At what thickness of a film with (110) faces does the band gap of InP (zinc blende) come to 1.1 eV, within 0.1 eV? To answer this, we ran calculations with optB86b-vdW in VASP 6.6.1 at a sequence of settings. Before these calculations, the crystal structures had been relaxed with PBE. Our runs are restricted to 4.2, 8.4, 12.6 and 16.8 Å, which means any answer must come from among these points.

Our starting point was 4.2 Å, where the calculation gave 1.7 eV. After the first run, made at an extreme of the range, came out too high, the direction of the search was fixed, and the following run at 12.6 Å produced 0.9 eV. The target therefore lies between the results at 4.2 Å and 12.6 Å, so we ran next at 8.4 Å, which lies between them, and obtained 1.1 eV. The result matches the target of 1.1 eV within the tolerance, and with three runs made the search was finished.

The table below lists all runs described so far, in the order in which they were made.

```
thickness (Å),band gap (eV)
4.2,1.7
12.6,0.9
8.4,1.1
```